Biaxial strain in the (11-20) plane needed for a given minimum direct gap in NbGaC2 (P6_3mc)

At what biaxial strain in the (11-20) plane does the minimum direct gap of NbGaC2 (P6_3mc) come to 1.509 eV, within a tolerance of 0.010 eV? Calculations with HSE06@PBE in GPAW are used to find out. Before these calculations, each structure was relaxed with PBEsol. Calculations for this entry are available only at -1.5, 0, +1.5 and +3 %.

The search begins at 0 %, where the result is 1.380 eV.
The result is below what is sought. To learn which way the setting should change, a second calculation is done at +3 %, which gives 1.510 eV.
The value is close enough to the target of 1.509 eV, which ends the search after two runs.